**Which share of Al replaced by In gives Al6SbAs3P2 (Cm) the wanted Poisson's ratio**

This search sought the share of Al replaced by In giving Al6SbAs3P2 (Cm) a Poisson's ratio of 0.267, within 0.002. All runs used PET-MAD-S 1.6 with UPET 0.3.1. Runs were possible only at 16.7, 66.7, 83.3 and 100 %.

At 66.7 %, the first run gave 0.286.

Too high, but one point did not fix the direction. A second run at 16.7 % gave 0.266.

The tolerance was met at this point, and the search for 0.267 was complete.

Interpolated between runs, the setting for exactly 0.267 was about 19.2 %.